We wish to identify which of 12 crystals that contain oxygen comes within 3.00 GPa of a shear modulus of 90.44 GPa. Each candidate is calculated separately in VASP with PBEsol. Earlier calculations have already given the formation energy of every candidate. These values are collected in the following table.

```
candidate	structure	formation energy (eV/atom)
AlGaCu2O4	R-3m	-1.7728
ZnAl2O4	spinel	-2.7373
ZrSiO4	I-4m2	-2.9833
Li4ZrTiO6	C2	-2.7812
BaSnO2	P2_1/c	-2.0764
ZrNbNO3	P2_1	-2.6906
BaSrMo2O8	I-4	-2.6325
LaCuO3	cubic perovskite	-2.1079
AlAsO4	I-4	-2.0289
BPSO3	P1	-1.8064
MgAl2O4	Imma	-3.0475
Sr2HfTiO6	P4mm	-3.3711
```

Earlier results for crystals that contain oxygen show that those with a higher formation energy mostly have a lower shear modulus. We use this trend to guide our choice. A first calculation is made for Li4ZrTiO6. The result is 77.94 GPa. Because this is too low, the next run is for ZrSiO4, a crystal with a lower formation energy (-2.9833 eV/atom). It yields 63.31 GPa. This is a step in the wrong direction, although the rule of thumb suggested otherwise. The formation energy is clearly not all that counts, as the case of ZrSiO4 shows. We are below the target, so we look for a lower formation energy. The choice falls on Sr2HfTiO6, with -3.3711 eV/atom, which gives 91.93 GPa. This crystal meets the target within the tolerance, which concludes the search.